**Cu2AgSn (Heusler): finding the share of Cu replaced by Au that gives a wanted volume per atom**

At what share of Cu replaced by Au does the volume per atom of Cu2AgSn (Heusler) reach 17.88 Å³, within 0.20 Å³? Calculations with PBEsol in VASP were used to find out. Calculations are available only at the following settings: 0, 12.5, 50, 75 and 100 %.

The search begins at 0 %, which gives 15.29 Å³.
The first run sat at one end of the available settings and its value came out too low. That leaves only the settings on one side, so the next run uses 12.5 %, which gives 15.77 Å³.
A straight-line estimate through the last two runs lands at about 67 %. Since 75 % is the nearest available setting, that was run next, giving 17.94 Å³.
The search is finished: the result lies within the tolerance, reached in three runs.